### Screening crystals that contain scandium for a target band gap

One at a time, candidates from 14 crystals that contain scandium are calculated with r2SCAN in GPAW, until one shows a band gap of 3.996 eV within 0.200 eV.

The candidates and their formation energy, as found in earlier calculations, are as follows.

```
candidate          formation energy (eV/atom)
Sc3InO6 (Pc)                           -3.291
Sc2AlInO6 (R3)                         -3.146
Sc2GeTe4 (I-4m2)                       -0.945
ScTaO4 (I-4m2)                         -3.450
Sc2Ti2O7 (Fd-3m)                       -3.477
ScSbO3 (R3m)                           -2.582
LaScAl4 (F-43m)                        -0.478
Y3Sc2InN6 (P2/m)                       -1.640
ScNi2Pt3 (Cmmm)                        -0.532
Rb2NaScF6 (Fm-3m)                      -3.587
MgScInC (P-6m2)                        -0.280
ScTaO4 (C2/c)                          -3.429
Sc4As3P (Pm-3m)                        -1.641
Sc5Al3N8 (C2/m)                        -1.800
```

The choice is guided by a trend seen in earlier results for crystals that contain scandium: those with a higher formation energy mostly show a smaller band gap. Starting with ScNi2Pt3, the band gap comes out at 0.000 eV. The result is below the target. The next candidate, ScSbO3, has a lower formation energy of -2.582 eV/atom and gives 3.915 eV. This is the crystal the search was looking for, found after two runs.